What strain along [110] under uniaxial stress gives TiAl3 (I4/mmm) a Fermi velocity of 4.655 ×10⁵ m/s, within 0.020 ×10⁵ m/s? PBE calculations in GPAW provide the answer. The choice is limited to -2, -1, 0, +1 and +2 %, since runs are possible only there.

The first result, at 0 %, is 4.551 ×10⁵ m/s. This is too low, and one run does not show which way to go, so a second run follows at −2 %. It gives 4.765 ×10⁵ m/s. Through the last two results, a straight line meets the target at about −1.0 %, so the next run is at −1 %. It gives 4.659 ×10⁵ m/s. The search therefore ends, since the result is within the tolerance.